Matching a chosen formation energy within crystals that contain tungsten

Which of 12 crystals that contain tungsten has a formation energy of -0.695 eV/atom, to within 0.090 eV/atom? The formation energy is calculated with PBEsol in the unnamed plane-wave code, one candidate at a time.

Each candidate has a known mean nearest-neighbour distance from earlier calculations. They are as follows.

```
candidate   structure  mean nearest-neighbour distance (Å)
TaWN2            Imm2                                2.186
Hf3W3Sb2          R32                                2.704
Ti3Al2WC2        P3m1                                2.269
TaW2N3          P-62m                                2.190
Ti2AlW       P4_2/mmc                                2.543
Nb3WO8           C2/m                                1.998
NbW8           I4/mmm                                2.723
TiTaW2           Cmm2                                2.715
W5Mo3          P4/mmm                                2.722
W3GeSn2O15         Cm                                1.903
Al2W5Mo         P-4m2                                2.544
WO3            P6/mmm                                1.901
```

In earlier results for crystals that contain tungsten, the formation energy was mostly higher where the mean nearest-neighbour distance was larger. This rule, limited to crystals that contain tungsten, informs the selection.

For TiTaW2, the first candidate, the formation energy is -0.004 eV/atom. That is too high, so next comes a crystal with a smaller mean nearest-neighbour distance: Ti2AlW, at 2.543 Å. It gives -0.152 eV/atom. Joining the last two points with a straight line gives a mean nearest-neighbour distance near 1.912 Å. W3GeSn2O15, with 1.903 Å, is nearest among the rest and gives -1.849 eV/atom. A straight line through the two latest results meets the target at a mean nearest-neighbour distance of about 2.338 Å. Ti3Al2WC2 (2.269 Å) is the nearest still untried, and it gives -0.651 eV/atom. Target met: Ti3Al2WC2 gives -0.651 eV/atom. The search took four runs.